**Thickness of a film with (001) faces required for a given net spin moment per atom of Co (fcc)**

For Co (fcc), the thickness of a film with (001) faces is varied until the net spin moment per atom equals 1.786 μB within 0.005 μB. Each run uses PBE in VASP 6.6.1. Only the settings 3.5, 8.8, 14.1 and 19.4 Å are accessible to the calculations.

A first calculation at 8.8 Å gives 1.713 μB. Since the value is too low and its dependence on the setting is not yet known, a second run is made at 19.4 Å. It gives 1.681 μB. Wrong direction. The next setting, 3.5 Å, lies on the opposite side and yields 1.783 μB. The result matches 1.786 μB within the tolerance. The search ends here.